This section searches for the pressure that gives WC (P-6m2) a shortest interatomic distance of 2.167 Å, with a tolerance of 0.002 Å. All runs use PBEsol, as implemented in the unnamed code. Calculations are available only at -2, -1, 0, 0.9, 2.1, 9, 15 and 30 GPa.

A first calculation at -1 GPa gives 2.193 Å. Given that pressure usually brings the atoms closer together and that the present value is too high, the next run uses 0 GPa. Its result is 2.191 Å. The value moved toward the target without reaching it. A run further on, at 0.9 GPa, gives 2.189 Å. Drawing a straight line through the last two results gives about 10.80 GPa for the target. We use 9 GPa, the nearest available setting, and obtain 2.176 Å. A straight line through the two latest runs meets the target at roughly 14.61 GPa. The next run is therefore at 15 GPa, the nearest available setting, giving 2.166 Å. At 15 GPa the value is 2.166 Å, which meets the target of 2.167 Å. The search took five runs.